This section searches for the strain along [010] under uniaxial stress at which TiNbSi2 (Pmmm) has a transverse strain of −0.628 %, within 0.100 %. The runs use PBE in CP2K. Results are available for -3, -1.5, +1.5 and +3 %, and nowhere in between.

A first calculation at +3 % yields −1.269 %. It is known that a crystal that is stretched in one direction usually shrinks across it. With the current value too low, the next setting is −1.5 %, and it gives 0.623 %. A straight line through the last two runs reaches the target at about +1.5 %. The nearest available setting is +1.5 %, which gives −0.623 %. This meets the target: at +1.5 % the value is −0.623 %, close enough to −0.628 %, after three runs in all.